# Shear strain between [110] and [001] required for a target minimum optical phonon frequency in CoSi2 (fluorite)

Calculations with r2SCAN in VASP 6.6.1 determine the shear strain between [110] and [001] at which the minimum optical phonon frequency of CoSi2 (fluorite) comes to 320.9 cm⁻¹, within 1.0 cm⁻¹. The available settings are limited to 0, +2.25, +4.5 and +6.75 %.

The search starts at 0 %, which gives 339.3 cm⁻¹.

With the extreme setting, the first result was too high. The search therefore continued on the one remaining side with +4.5 %, which gave 327.1 cm⁻¹.

A linear estimate from the last two results puts the target near +6.8 %. The closest setting is +6.75 %, which gives 320.3 cm⁻¹.

This is within the tolerance. The search ends after three runs.